### Setting the density of Ba2SiO4 (Pnma) by variation of pressure

This entry records a search for the pressure at which Ba2SiO4 (Pnma) has a density of 5.76 g/cm³, to within 0.02 g/cm³. All runs use PBEsol in the unnamed code. It should be recorded that runs were possible at 0, 1.5, 3 and 6 GPa and at no other settings.

A first calculation was made at 0 GPa. It gave 5.57 g/cm³.

Since the value so far is too low and pressure raises the density, the search continued with 1.5 GPa. This run gave 5.68 g/cm³.

A straight line through the last two runs reaches the target at about 2.6 GPa. The nearest available setting, 3 GPa, gave 5.77 g/cm³.

The target is thus met within the tolerance, and the search concludes.